CdTe (zinc blende): maximum zone-centre vibration frequency against share of Te replaced by Se

The share of Te replaced by Se giving CdTe (zinc blende) a maximum zone-centre vibration frequency of 181.47 cm⁻¹ (within 2.00 cm⁻¹) is sought. Each run uses PBEsol in Quantum ESPRESSO 7.5. Runs are available only at 0, 25, 50, 75 and 100 %.

The first calculation, at 0 %, gives 148.82 cm⁻¹. Result of the first run is below the target. That run already sat at the limit of the range, so the search can only move one way. 25 % gives 165.56 cm⁻¹. Estimate by straight line: 49 %. Next run at 50 %: 172.46 cm⁻¹.

From a linear fit to the last two runs, target near 83 %. Closest setting 75 % gives 176.92 cm⁻¹. Still short of the target. Further on at 100 % gives 182.70 cm⁻¹. The result is close enough to 181.47 cm⁻¹. Search ends. Interpolation between the bracketing runs gives about 94.7 % for 181.47 cm⁻¹.